Screening crystals that contain manganese for their density

The task here is to find, among 8 crystals that contain manganese, a crystal whose density is 6.675 g/cm³ within 0.200 g/cm³. Each candidate is calculated in turn with PBE in the unnamed plane-wave code.

Before the search begins, the mean atomic mass is known for all candidates. The values are listed below.

```
candidate           mean atomic mass (u)
MnCo2Pd (P4mm)                      69.8
MnCdTe2 (R3m)                      105.6
MnZnS2 (Cm)                         46.1
Mn3Fe3Sn2 (P-6m2)                   71.2
Mn2Pt3Ir3B2 (P4mm)                 129.3
MnSnBi2O6 (Cm)                      68.8
Mn2AlBi (Pmn2_1)                    86.5
MnAlNiSi (F-43m)                    42.2
```

For crystals that contain manganese, earlier results indicate that the density is mostly higher where the mean atomic mass is higher. The choice of candidates follows this trend. The first candidate is MnCo2Pd. Its density is 8.998 g/cm³. Too high. Following the rule of thumb, we move to a lower mean atomic mass and calculate MnZnS2 (46.1 u), which gives 3.720 g/cm³. The linear estimate from the last two results is a mean atomic mass of about 59.4 u. Among the remaining crystals, MnSnBi2O6, with 68.8 u, is nearest, and its value is 7.417 g/cm³. The outcome of this search is negative. Judging from the values already obtained and from the rule that guided the choice of candidates, the crystal sought would have a mean atomic mass somewhere between 46.1 u and 68.8 u. Among the candidates not yet tried, there is none in this range. The closest value we obtained was 7.417 g/cm³, for MnSnBi2O6.